The task is to find the strain along [0001] under uniaxial stress that brings the volume per atom of SiGe2Pb (R3m) to 27.47 Å³, within 0.02 Å³. Each run is a calculation with PBE in GPAW 26.7.0. Only the settings 0, +0.8, +1.6 and +2.4 % are available for the calculations.

We begin at 0 %. The result is 27.23 Å³. We have a value that is too low. It is known that stretching a crystal usually gives it more volume. That points the search toward +0.8 %. With +0.8 % we obtain 27.36 Å³. The linear estimate is +1.48 %. Of the available settings, +1.6 % is nearest. It yields 27.48 Å³. The result agrees with the target 27.47 Å³ within the tolerance. We stop after three runs.

The table below lists all runs described above. They appear in the order in which they were made.

```
strain (%)  volume per atom (Å³)
0                          27.23
0.8                        27.36
1.6                        27.48
```